This section shows how the share of In replaced by Al needed for a lattice parameter a of 4.083 Å in GaInAs2 (R3m) can be found by calculation. We accept a deviation of 0.007 Å and use PBEsol in VASP 6.6.1. The calculations can be carried out only at the following settings: 0, 25, 50, 75 and 100 %.

The first run, at 100 %, gives 4.011 Å. With the first run at an end of the range and its result too low, the remaining candidates lie on one side. 50 % is run next and gives 4.080 Å. The result meets the target of 4.083 Å within the tolerance, and no further runs are needed.